In this exercise, the biaxial strain in the (10-10) plane is varied until the maximum zone-centre phonon frequency without LO shift of Mg (hcp) lies within 3 cm⁻¹ of 269 cm⁻¹. The maximum zone-centre phonon frequency without LO shift is calculated with PBEsol in VASP 6.6.1. For this exercise, the available settings are limited to -1.5, 0, +1.5 and +3 %.

Starting at -1.5 %, the result is 275 cm⁻¹.
Since the starting setting was an extreme one and its result came out too high, the search can only move in one direction. Trying +1.5 % gives 247 cm⁻¹.
Since the results at -1.5 % and +1.5 % lie on either side of the target, 0 % is tried next and gives 260 cm⁻¹.
In the end, neither -1.5 % nor 0 % gives a result within the tolerance, although 269 cm⁻¹ lies between their results and the two settings are neighbours. The closer one is -1.5 %, at 275 cm⁻¹. A straight line through both results hits the target near -0.9 %.